Question: at what share of Ca replaced by Mg is the lattice parameter a of Ca3P2O8 (R-3m) equal to 5.224 Å, within 0.002 Å? Method: PBEsol calculations with GPAW. Only the settings 0, 33.3, 66.7 and 100 % are available for runs.

The first run, at 66.7 %, gives 5.209 Å. That is too low, and one run does not show which way to go, so we try 0 %. It gives 5.244 Å.

A linear estimate from the last two runs points to about 38 %, so we run at 33.3 %, the closest setting, and get 5.224 Å. This meets the target within the tolerance, and the search ends.